Search over biaxial strain in the (001) plane for a target band gap in GaAlN2 (Cm)

This section follows a search for the biaxial strain in the (001) plane that brings the band gap of GaAlN2 (Cm) to 4.455 eV, with a tolerance of 0.009 eV, based on HSE06@PBE runs in GPAW. The geometries were taken from an earlier relaxation with r2SCAN. Runs are available at -2.4, -1.6, -0.8 and 0 % and at no other settings, which means the setting in question can only be one of these.

The search begins at 0 %, where the result is 4.281 eV. With the first run placed at an extreme setting and its result too low, the remaining choices all lay on one side of it. The search therefore continued with -0.8 %, and the result there was 4.348 eV. A linear estimate from the last two results places the target near -2.08 %. The closest setting available is -2.4 %, where the value is 4.455 eV. This satisfies the tolerance, and the search is complete.